Here the question is at what pressure the lattice parameter a of Ge2SnTe3 (P4/mmm) comes to 4.15 Å within 0.01 Å, and it is answered by PBEsol calculations run in VASP 6.6.1. At 0, 2, 4, 6 and 8 GPa, and at no other setting, runs could be performed.

The first run, at 0 GPa, gives 4.28 Å. The value obtained so far is too high. Since pressure usually shortens the lattice parameters, the next run uses 2 GPa, which gives 4.23 Å. A straight line through the last two runs reaches the target at about 5.2 GPa. The nearest available setting is 6 GPa, which gives 4.15 Å. The result meets the target of 4.15 Å within the tolerance, which ends the search.